To find which of 10 crystals of space group P-3m1 reaches a band gap of 0.948 eV within 0.200 eV, calculations with PBEsol in VASP are made candidate by candidate.

Listed below is the formation energy of each candidate, taken from earlier calculations.

```
candidate,formation energy (eV/atom)
BaPb2S3,-1.049
Pb6SeS5,-0.549
CuAgB2C2,0.303
Ag2W3O9,-1.728
SiGeO4,-2.195
YAl2SiGe,-0.433
TiNbAlC,-0.681
Lu2GaInO6,-2.426
NiWP2,-0.503
Cs2SnF6,-2.787
```

Earlier results for crystals of space group P-3m1 show that those with a higher formation energy mostly have a smaller band gap, which guides the choice among these candidates.

Calculated first, NiWP2 gives 0.000 eV. That is too low, so a crystal with a lower formation energy comes next: BaPb2S3, whose formation energy is -1.049 eV/atom. It gives 1.083 eV. Since this is within the tolerance of the target value, this crystal is the one that was looked for, found after two runs.